Among 12 crystals that contain cadmium, one with a maximum zone-centre phonon frequency without LO shift of 634.2 cm⁻¹, within 40.0 cm⁻¹, was sought. Candidates were calculated one after another with SevenNet-l3i5 in SevenNet. Each candidate's mean atomic mass was available in advance and is tabulated here.

| candidate | mean atomic mass (u) |
|---|---|
| MgCd5Se3S3 (P3m1) | 77 |
| CdHg4Se5 (Imm2) | 131 |
| NaCd2 (cubic Laves) | 83 |
| CaCdS2O8 (Amm2) | 29 |
| CdSnO3 (Cm) | 56 |
| MgIn4CdO8 (F-43m) | 52 |
| CdAg2SnS4 (Ama2) | 72 |
| ZnCdH4 (Cmmm) | 30 |
| CdHg4Te5 (I-4m2) | 155 |
| MgZn3Cd2O6 (R3) | 45 |
| ZnCdHgS3 (Imm2) | 79 |
| LaCdCuPt (F-43m) | 127 |

Among crystals that contain cadmium, a higher mean atomic mass had mostly gone with a lower maximum zone-centre phonon frequency without LO shift in earlier results. The search used this as a guide, within crystals that contain cadmium only. Candidate 1, ZnCdH4, gave a maximum zone-centre phonon frequency without LO shift of 1310.9 cm⁻¹. Too high. A higher mean atomic mass was sought, and NaCd2, at 83 u, gave 169.3 cm⁻¹. A straight line through the last two results put the target at a mean atomic mass of about 61 u. Of the remaining candidates, CdSnO3 came nearest (56 u) and gave 613.8 cm⁻¹. It matched 634.2 cm⁻¹ within the tolerance, which identified it as the crystal looked for. The search took three runs.